At which pressure does CoMo2 (fluorite) reach a density of states near the Fermi level of 1.296 states/eV per atom, within 0.009 states/eV per atom? We settle this with PBE calculations done in FLEUR MaX-R8.1. The available settings are 0, 2.5, 5 and 10 GPa, and any answer must come from this list.

Our first calculation was done at 0 GPa. It gives 1.388 states/eV per atom. The first run already used the setting at the end of the range, and its value came out too high. Only settings on one side remain, so the next run used 5 GPa, which gave 1.319 states/eV per atom. The change went the right way but fell short. Moving on to 10 GPa gives 1.272 states/eV per atom. No available setting meets the tolerance. The neighbours 5 GPa and 10 GPa bracket the target of 1.296 states/eV per atom, yet both miss it. Of the two, 5 GPa comes closest with 1.319 states/eV per atom, and interpolating linearly between them puts the target near 7.4 GPa.